Take 10 crystals of three elements. We look for a minimum direct gap of 2.56 eV, with a tolerance of 0.20 eV. We calculate one crystal after another with PBE0@PBE in GPAW 26.7.0. The geometries were fixed in advance. They had been relaxed with PBEsol. Each candidate comes with a known mean atomic mass. The table shows these values.

```
candidate  structure  mean atomic mass (u)
ZrHfO4          Cmmm                    56
ZnSnP2         I-42d                    62
CsAuO           Cmcm                   115
Y2WO6           Ccce                    51
AlIn3N4         P3m1                    53
Si3GeO8         C2/m                    24
YAlO3       P6_3/mmc                    33
AlGa5Sb6        P3m1                    92
Nb2PbO6           R3                    54
LaYO3          P-3m1                    55
```

For crystals of three elements, a higher mean atomic mass mostly goes with a smaller minimum direct gap. That is what earlier results show. So it guides which candidate we pick.

1. The search begins with LaYO3. Its minimum direct gap is 6.48 eV.
2. Above target. We go to AlGa5Sb6, with its higher mean atomic mass of 92 u, and get 1.36 eV.
3. We fell short. So we pick ZnSnP2, which has a lower mean atomic mass of 62 u. The result is 2.31 eV.
4. Below target. We go to ZrHfO4, with its lower mean atomic mass of 56 u, and get 6.40 eV.

Start with the rule that guided the search. Combined with our results, it says the mean atomic mass should lie between 56 u and 62 u. Then compare that with the candidates still untried. There is no overlap. The nearest we came was 2.31 eV, for ZnSnP2. So we stop here without finding the crystal we wanted.